The biaxial strain in the (0001) plane giving a volume per atom of 21.53 Å³ ± 0.06 Å³ for Si3Ge4 (R3m) is sought. Runs are made with PBE in CP2K. Runs are possible only at the following settings: -3.6, -2.4, -1.2 and 0 %.

The first run is made at 0 %. Result: 22.37 Å³.

The value so far is too high. Since stretching a crystal usually gives it more volume, the next setting was taken on the side this indicates: -2.4 %, which gave 21.50 Å³.

This meets the target: -2.4 %, with 21.50 Å³, after two runs.